**Search among crystals of space group I4/mmm for a given mean nearest-neighbour distance**

Which of 14 crystals of space group I4/mmm has a mean nearest-neighbour distance of 2.441 Å, within 0.030 Å? Runs with PET-OMat-S in UPET 0.3.1 test one candidate at a time.

The mean atomic mass is already known for each candidate:

```
candidate     mean atomic mass (u)
Ta4Al3Co8Ag                     87
Na2La2Ti3O10                    37
CaN2                            23
Co3Ni2Si10                      38
LaFe2Ge2                        79
Ti2Pd                           67
Y2CuO4                          44
Ni2Cu2Ir                        87
K2Na4MnCl8                      34
BaAg2Ge2                       100
FeCo8                           59
TaRe2                          184
Pt3Sb                          177
Ag5Pd3                         107
```

The choice uses a trend seen before in crystals of space group I4/mmm. Crystals of this kind with a higher mean atomic mass mostly have a larger mean nearest-neighbour distance.

First candidate: TaRe2. Its mean nearest-neighbour distance comes out at 2.741 Å. The last result is too high, so the search moves to a lower mean atomic mass. Pt3Sb (177 u) gives 2.812 Å. This step went away from the target, although the rule of thumb said otherwise. So the mean atomic mass does not explain everything. Pt3Sb is set aside, and the search continues. As the result exceeds the target, we turned to a crystal with a lower mean atomic mass, namely Ag5Pd3 (107 u), which yields 2.862 Å. The result of Ag5Pd3 contradicts the rule of thumb. It lies further from the target. The mean atomic mass is not the only factor. The search goes on. Since the result is too high, the next candidate should have a lower mean atomic mass. We choose Y2CuO4, with 44 u, and obtain 2.115 Å. A straight line through the last two results puts the target at a mean atomic mass of about 71 u. Of the candidates left, Ti2Pd comes nearest with 67 u, and it gives 2.749 Å. A straight line through the last two results puts the target at a mean atomic mass of about 56 u. Closest among those left is FeCo8 (59 u), which gives 2.459 Å. It meets the target of 2.441 Å within the tolerance. The search stops after six runs.